### Locating a crystal with a given elastic constant C12 among crystals that contain bismuth

We have 15 crystals that contain bismuth and want one with an elastic constant C12 of 14 GPa, give or take 3 GPa. The elastic constant C12 is obtained from PET-OMat-S calculations in UPET, for one candidate after another. Earlier calculations give the following values of formation energy for the candidates.

| candidate | structure | formation energy (eV/atom) |
|---|---|---|
| MgScBiSb | P4/nmm | -0.379 |
| NaLi2LaBi2 | P-3m1 | -0.686 |
| Nb3Bi | Pm-3n | 0.056 |
| ZrCdBi2 | R-3m | -0.052 |
| LaNdBi2 | R-3m | -0.985 |
| In2CoNiBi2 | R3m | 0.058 |
| Al3Ga3BiAs5 | P3m1 | -0.280 |
| InBi2N3 | P-3m1 | 0.602 |
| Y2Pt2BiSb | R3m | -1.113 |
| Mn6SnBi | P-6m2 | 0.209 |
| LaZnAuBi2 | P3m1 | -0.430 |
| AuHg2Bi | F-43m | 0.147 |
| AgGe2BiP4 | I-4 | 0.100 |
| GaFe3Bi | R-3m | 0.144 |
| GaInBi2 | P3m1 | 0.054 |

For crystals that contain bismuth, previous results suggest that the elastic constant C12 is mostly higher where the formation energy is higher. The choice is guided by this.

We start with In2CoNiBi2, whose elastic constant C12 comes out as 50 GPa.

To bring the value down, we pick NaLi2LaBi2, whose formation energy of -0.686 eV/atom is lower. This yields 14 GPa.

So this crystal is the answer, matching 14 GPa closely enough.